The aim is to find the biaxial strain in the (001) plane that brings the mean nearest-neighbour distance of Ir2Se3 (Pbcn) to 2.466 Å, within 0.003 Å. This is done by a sequence of calculations with PBEsol in VASP 6.6.1. The settings open to calculation are restricted to -1.5, 0, +1.5 and +3 %.

A first calculation is made at 0 %, giving 2.447 Å. Because the current result is too low and stretching a crystal usually moves its atoms apart, the search proceeds to +3 %. The value found there is 2.472 Å. The results at 0 % and +3 % bracket the target. A run is therefore made at +1.5 %, between them, and yields 2.458 Å. The search ends without a setting that satisfies the tolerance. The target of 2.466 Å is enclosed by the results for +1.5 % and +3 %, two neighbouring settings, and the smaller deviation is found at +3 %, where the value is 2.472 Å. Linear interpolation places the target at about +2.4 %.